### Finding a suitable density of states near the Fermi level among crystals that contain bismuth

We ask which of 8 crystals that contain bismuth has a density of states near the Fermi level of 0.540 states/eV per atom, within 0.020 states/eV per atom. The density of states near the Fermi level is calculated with BLYP in VASP, one candidate at a time. All calculations start from crystal structures that were first relaxed with PBE. Each candidate's mean atomic mass, known beforehand, appears in the table below.

\begin{tabular}{lr}
\hline
candidate & mean atomic mass (u) \\
\hline
Cd2BiPTe6 (P31m) & 123.0 \\
BiSbSe2O2 (Cmmm) & 86.8 \\
TaBiSe2O2 (Cmmm) & 96.6 \\
FeSnBi2O6 (Cm) & 68.9 \\
Cd2BiAsTe6 (P31m) & 127.4 \\
GaBi (P4/nmm) & 139.4 \\
CsMn2Bi2 (I4/mmm) & 132.1 \\
NiSnBi2O6 (Cm) & 69.1 \\
\hline
\end{tabular}

Earlier results for crystals that contain bismuth show that those with a higher mean atomic mass mostly have a higher density of states near the Fermi level. This trend guides the choice among the candidates.

For FeSnBi2O6, the first candidate, the calculated density of states near the Fermi level is 0.178 states/eV per atom. As the value is too low, the next candidate should have a higher mean atomic mass. For Cd2BiPTe6, with 123.0 u, the calculation gives 0.530 states/eV per atom. That crystal meets the target within the tolerance, so the search concludes here, having taken two runs.